For AlGa3In2P6 (Cm), I want to know at which share of P replaced by As the formation energy equals -0.3458 eV/atom to within 0.0040 eV/atom. I run Quantum ESPRESSO with PBEsol at a series of settings to find out. I have set up calculations at 0, 16.7, 50, 83.3 and 100 % only. Settings between these values are not possible.

I started at 83.3 %, which gives -0.2788 eV/atom. The result lies above the target. To find out which way to go, I added a run at 50 %, with a result of -0.3052 eV/atom. The result is still short of the target, so I went further, to 0 %. The result there is -0.3484 eV/atom. That is close enough to the target of -0.3458 eV/atom, and the search ends here.